Out of 9 single layers that contain tellurium, I looked for one with an electron affinity of 4.095 eV, within 0.030 eV. Each candidate was calculated in turn using WC in Quantum ESPRESSO 7.5. Before these calculations, the structures were relaxed using a different method, PBE.

The table below lists the band gap of each candidate, taken from earlier calculations.

| candidate | band gap (eV) |
|---|---|
| SbAsTe2Se | 0.656 |
| PtTe2 | 0.744 |
| GeTe | 0.824 |
| BiSbTe3 | 0.732 |
| Bi3AsTe3Se3 | 0.583 |
| Sc4Te3Se3 | 0.658 |
| BiSbTe2Se | 0.671 |
| Bi3SbTe3Se3 | 0.449 |
| ScBiSb2Te4Se2 | 0.868 |

Among single layers that contain tellurium, previous results show that the electron affinity is mostly smaller where the band gap is larger, so the choice was guided by the band gap.

First, Bi3SbTe3Se3 was calculated, and the result is 4.952 eV.

The value is above the target, so the next candidate has a larger band gap. This is BiSbTe2Se (0.671 eV), which gives 4.585 eV.

As this is too high, a crystal with a larger band gap was needed, and GeTe, at 0.824 eV, gives 3.483 eV.

The last two results give a linear estimate of about 0.739 eV for the band gap. Among those left, PtTe2 comes nearest at 0.744 eV, and its result is 4.083 eV.

Since this is within the tolerance, the search ended here with the crystal that was being looked for, having needed four runs.